Searching crystals that contain indium for a chosen formation energy

The search ran over 11 crystals that contain indium, looking for a formation energy of 0.2994 eV/atom within 0.0300 eV/atom. Candidates were calculated one after another with LDA in VASP.

The mean atomic mass of every candidate was already known and was listed as follows.

```json
[
  {"candidate": "Al2InBP4 (R3m)", "mean atomic mass (u)": 37.9},
  {"candidate": "InBi (zinc blende)", "mean atomic mass (u)": 161.9},
  {"candidate": "In2BSb3 (I-4m2)", "mean atomic mass (u)": 101.0},
  {"candidate": "InMo3Te3 (P6_3/m)", "mean atomic mass (u)": 112.2},
  {"candidate": "GaInAs2 (P3m1)", "mean atomic mass (u)": 83.6},
  {"candidate": "GaInS3 (R3c)", "mean atomic mass (u)": 56.1},
  {"candidate": "In2PdSi2 (P-3m1)", "mean atomic mass (u)": 78.4},
  {"candidate": "Ga4In2Sb3As3 (P3m1)", "mean atomic mass (u)": 91.5},
  {"candidate": "GaInSe2 (I4/mcm)", "mean atomic mass (u)": 85.6},
  {"candidate": "TaNbIn2O8 (P2)", "mean atomic mass (u)": 52.6},
  {"candidate": "In2S3 (Imm2)", "mean atomic mass (u)": 65.2}
]
```

For crystals that contain indium, earlier results suggested that when the mean atomic mass was higher, the formation energy was mostly higher too. That steered the choice. The first candidate was Al2InBP4, and its formation energy came out as -0.2092 eV/atom. With the result below the target, we chose GaInS3, which had a higher mean atomic mass at 56.1 u, and got -0.6488 eV/atom. The result for GaInS3 moved away from the target, against the rule of thumb, so mean atomic mass was not all that mattered. We went on with the search. To bring the value up, the next pick had a higher mean atomic mass. It was In2BSb3, whose mean atomic mass was 101.0 u, and the result was 0.2873 eV/atom. So this crystal was the one, and the search ended.